Using PBE+D3 in SIESTA, I search for the pressure at which the volume per atom of Ga3InSb4 (Amm2) equals 29.07 Å³, within 0.10 Å³. The settings at which I am able to carry out runs are 0, 1, 2 and 4 GPa.

At 0 GPa the calculation gives 31.27 Å³.

My result is too high at this point. Since pressure lowers the volume per atom, the next setting should be 1 GPa. It gives 30.62 Å³.

Fitting a straight line through the two latest runs, I estimate 3.4 GPa. At 4 GPa, the closest setting available, the value is 29.08 Å³.

With this I have reached 29.07 Å³ within the tolerance, after three runs in all.

To close, I list the runs described above in the table below, kept in the order in which I ran them.

| pressure (GPa) | volume per atom (Å³) |
|---|---|
| 0 | 31.27 |
| 1 | 30.62 |
| 4 | 29.08 |